Adjustment of biaxial strain in the (0001) plane to meet a static permittivity specification for Ba2NF (P-3m1)

To find the biaxial strain in the (0001) plane that brings the static permittivity of Ba2NF (P-3m1) to 25.3 (within 0.6), a series of PBE calculations was run in VASP. Runs are available only at 0, +1.5, +3 and +4.5 %.

Starting at +3 % yields 31.0.

A second point is needed to find the direction, as the value is too high. At 0 % it is 25.7.

This lies within tolerance of the target of 25.3, and the search ends after two runs.